Value of the share of Se replaced by S for a chosen lattice parameter a in NbW3Se8 (Pm)

Which share of Se replaced by S gives NbW3Se8 (Pm) a lattice parameter a of 5.91 Å, within 0.02 Å? Runs with rev-vdW-DF2 in CP2K 2026.2 settle the question. Calculations are available only at the following settings: 0, 12.5, 62.5, 75 and 100 %.

A first run is made at 62.5 %. It gives 5.88 Å. A second run is needed to find the direction, since the value is too low. At 100 % it gives 5.76 Å. Going the other way, the run at 12.5 % gives 5.97 Å. Neither 12.5 % nor 62.5 % gives a result within the tolerance, although the target of 5.91 Å lies between their results and no setting exists between them. The closer of the two is 62.5 %, with 5.88 Å. Linear interpolation puts the target near 46 %.

The following table gives every run in order of execution.

| share replaced (%) | a (Å) |
|---|---|
| 62.5 | 5.88 |
| 100 | 5.76 |
| 12.5 | 5.97 |